Finding the biaxial strain in the (0001) plane at which LiFe6Ge4 (R-3m) reaches a target density

At which biaxial strain in the (0001) plane does the density of LiFe6Ge4 (R-3m) come to 7.554 g/cm³, within 0.020 g/cm³? This is determined with PET-OMat-S in UPET 0.3.1. Computations were restricted to -1.5, -0.75, 0, +0.75 and +1.5 %.

At 0 %, the first run yields 7.385 g/cm³.

Because stretching a crystal usually lowers its density, a value that is too low calls for -1.5 %. This gives 7.553 g/cm³.

This meets the target within tolerance, which ends the search.